**Finding the biaxial strain in the (11-20) plane at which Ti2CO (R-3m) reaches a target density**

Problem: for Ti2CO (R-3m), which biaxial strain in the (11-20) plane brings the density to 5.185 g/cm³ within 0.010 g/cm³? Each trial is a MACE-MPA-0 calculation in MACE. The available settings are limited to -2, -1, 0, +1 and +2 %.

The first run, at 0 %, gives 5.079 g/cm³. Because stretching a crystal usually lowers its density, a result that is too low calls for -1 % next. It gives 5.148 g/cm³.

A linear estimate gives about -1.5 %. The nearest setting that can be run is -2 %. It gives 5.217 g/cm³. No setting meets the tolerance. The target 5.185 g/cm³ lies between the results for the neighbours -2 % and -1 %, but neither is close enough. The nearer is -2 %, with 5.217 g/cm³, and a straight line between the two reaches 5.185 g/cm³ at about -1.5 %.